### Searching over strain along [1-100] under uniaxial stress for a target minimum direct gap in LiScS2 (R-3m)

Here we search for one setting. What strain along [1-100] under uniaxial stress brings the minimum direct gap of LiScS2 (R-3m) to 3.101 eV? We accept any result within 0.006 eV. The runs use VASP with LAK. All structures had already been relaxed with PBEsol. The calculations here used those structures. The answer must come from the settings we can actually run. Those are 0, +0.75, +1.5 and +2.25 %, and only those.

The first run is at +2.25 %. It gives 2.974 eV. The first run sat at the edge of the available settings. Its result was too low, so every remaining candidate lies on one side. We try +0.75 % and get 3.062 eV. Fit a straight line to the last two points. The target falls at roughly +0.09 %. So we run at 0 %, the nearest setting. We get 3.103 eV. The result lies within the tolerance. The search is over after three runs.